## Selecting from strontium vacancies by defect formation energy

Given 9 strontium vacancies, we look for one whose defect formation energy equals 4.44 eV within 0.20 eV, calculating candidates one by one with PBEsol in VASP 6.6.1.

Values of outward shift of the neighbours for the candidates, known from earlier calculations, are given in the table.

| candidate | crystal structure | defect | mean outward shift of neighbours (Å) |
|---|---|---|---|
| SrSnP | P4/nmm | Sr vacancy, cell of 23 atoms | 0.0 |
| KSrNbPO6 | F-43m | Sr vacancy, cell of 39 atoms | 0.0 |
| SrZn2P2 | P-3m1 | Sr vacancy, cell of 29 atoms | 0.0 |
| SrAu2O4 | I4_1/a | Sr vacancy, cell of 27 atoms | 0.1 |
| Sr2TiSnO6 | I4/m | Sr vacancy, cell of 29 atoms | 0.1 |
| Sr2NbRuO6 | I4/m | Sr vacancy, cell of 29 atoms | 0.0 |
| SrAg2Si2 | I4/mmm | Sr vacancy, cell of 24 atoms | 0.0 |
| Sr2TaInO6 | C2/m | Sr vacancy, cell of 29 atoms | 0.3 |
| SrCd2SbP | P3m1 | Sr vacancy, cell of 29 atoms | -0.1 |

The choice is guided by a trend seen in earlier results for strontium vacancies: a larger outward shift of the neighbours mostly comes with a higher defect formation energy. The first run concerns the Sr vacancy in Sr2TaInO6 and gives 9.12 eV. The value exceeds the target, so the choice moves to a smaller outward shift of the neighbours. The Sr vacancy in SrAu2O4 (0.1 Å) gives 9.12 eV. This result is too high. A crystal with a smaller outward shift of the neighbours is tried next. That is the Sr vacancy in SrCd2SbP, with an outward shift of the neighbours of -0.1 Å. It gives 3.65 eV. The result is below target, so a larger outward shift of the neighbours is called for. The Sr vacancy in SrSnP has 0.0 Å and comes out at 4.38 eV. The result meets the target of 4.44 eV, so this is the crystal that was looked for.